### Matching a target Young's modulus within crystals of space group I4/mmm that contain tin

Which of 8 crystals of space group I4/mmm that contain tin reaches a Young's modulus of 27.43 GPa, within 1.00 GPa? PET-OMAD-S calculations in UPET test one candidate at a time. The table lists the formation energy of each candidate, as known from earlier calculations.

\begin{tabular}{lr}
\hline
candidate & formation energy (eV/atom) \\
\hline
Sn4Pb4TeSe3S4 & -0.453 \\
SnPb4Se5 & -0.511 \\
In2CuSn2 & 0.046 \\
Sn4PbS5 & -0.478 \\
Cd3SnTe4 & -0.281 \\
In2AgSn2 & 0.003 \\
Sn4PbSe5 & -0.459 \\
In2AuSn2 & -0.052 \\
\hline
\end{tabular}

The choice is guided by earlier results for crystals of space group I4/mmm that contain tin: a higher formation energy has mostly come with a lower Young's modulus.

1. The first candidate, SnPb4Se5, gives 56.66 GPa.
2. The result is too high. Next comes In2AuSn2, whose formation energy is higher (−0.052 eV/atom). It gives 28.02 GPa.

The result meets the target of 27.43 GPa, which ends the search with this crystal.